The 16 crystals of space group F-43m that contain oxygen considered here are calculated one at a time with PBE in VASP 6.6.1, until one gives a formation energy of −1.3009 eV/atom within 0.0700 eV/atom.

The following table gives, for each candidate, the mean nearest-neighbour distance as found in earlier calculations.

| candidate | mean nearest-neighbour distance (Å) |
|---|---|
| SrNbCrSnO6 | 2.147 |
| LiInIr4O8 | 2.098 |
| LaZrAlPbO6 | 2.111 |
| LaTlCdMoO6 | 2.156 |
| SrNdTaZnO6 | 2.156 |
| BaSrTiNbO6 | 2.187 |
| CaCdCo4O8 | 1.977 |
| SrLaAgTeO6 | 2.175 |
| LiScIr4O8 | 2.072 |
| ZnSO4 | 1.550 |
| MgZnGa4O8 | 2.004 |
| CsLiMoO4 | 2.049 |
| CaNdTaZnO6 | 2.146 |
| Mn3O4 | 2.025 |
| SrDyCdSbO6 | 2.201 |
| BaSrHfSnO6 | 2.247 |

Earlier results for crystals of space group F-43m that contain oxygen show that those with a larger mean nearest-neighbour distance mostly have a lower formation energy. This guides the choice of candidate.

The search begins with LaZrAlPbO6, which gives −2.8291 eV/atom. The value lies below the target, so ZnSO4, whose mean nearest-neighbour distance of 1.550 Å is smaller, is calculated next, giving −1.3662 eV/atom. As the value meets the target of −1.3009 eV/atom within the tolerance, the search ends with this crystal.